**Screening crystals that contain aluminium by band gap**

Question: which of 10 crystals that contain aluminium has a band gap of 1.54 eV, within 0.07 eV? We calculate the band gap one candidate at a time, using PBE+D3(BJ) in CP2K. For each candidate, the mean nearest-neighbour distance is known from earlier calculations. The table lists these values.

| candidate | structure | mean nearest-neighbour distance (Å) |
|---|---|---|
| AlCuCl4 | P2/m | 2.3522 |
| Al3InAs3P | Pm | 2.4373 |
| AlAuPbAs2 | Pmmm | 2.6903 |
| BaAl4 | I4/mmm | 2.8402 |
| AlAuBr2Cl2 | Cm | 2.3685 |
| NaAlH4 | I4_1/a | 1.7494 |
| Al2InAsP4 | P3m1 | 2.3839 |
| AlGa2In2P5 | R3m | 2.3979 |
| Zn5AlAgSn | R3m | 2.6383 |
| AlGa3As2N2 | P3m1 | 2.1022 |

In earlier results for crystals that contain aluminium, candidates whose mean nearest-neighbour distance is larger mostly have a band gap that is smaller. We rely on this when choosing.

1. For Al3InAs3P, the first candidate, we get 1.25 eV.
2. The value falls short. AlAuBr2Cl2 has a smaller mean nearest-neighbour distance, namely 2.3685 Å. We calculate it and get 1.29 eV.
3. The result is below the target. The next candidate should have a smaller mean nearest-neighbour distance. We take AlCuCl4, whose mean nearest-neighbour distance is 2.3522 Å, and get 1.66 eV.

Status: finished, no crystal found. From the results and the search rule, the wanted crystal would need a mean nearest-neighbour distance from 2.3522 Å to 2.3685 Å. No remaining candidate has a mean nearest-neighbour distance in that span. The closest value was the one for AlCuCl4, at 1.66 eV.